Search over biaxial strain in the plane normal to [001] for YN (rock salt). Target energy above the undeformed crystal: 4.2 meV/atom within 1.0 meV/atom. Each run is an r2SCAN calculation in the unnamed code. Calculations can be done for -3, -2.5, -2, -1.5, -1 and -0.5 % and for no other settings.

The first run is at -1.5 %. It gives 8.3 meV/atom. The energy rises as the crystal is deformed further. The value so far is too high. So -0.5 % is tried next. It gives 0.9 meV/atom. -1.5 % and -0.5 % bracket the target. So -1 % is tried next. Result: 3.6 meV/atom. This lies within the tolerance. The search ends.